**Which biaxial strain in the (10-10) plane gives ZrHf2N2 (R-3m) the wanted density**

This search looks for the biaxial strain in the (10-10) plane that gives ZrHf2N2 (R-3m) a density of 11.45 g/cm³, within 0.04 g/cm³. Each run is a calculation with PET-OMAD-S in UPET 0.3.1. The calculations could be run only at -2.4, -1.2, 0, +1.2 and +2.4 %.

At +2.4 %, the first calculation yields 11.12 g/cm³. The result is too low. Basic physics says that stretching a crystal usually lowers its density. This makes +1.2 % the sensible next setting. It returns 11.29 g/cm³. By a linear estimate, the target lies near +0.1 %. The next run uses the closest setting, 0 %. It returns 11.47 g/cm³. It lies within the tolerance of the target. No further run is needed.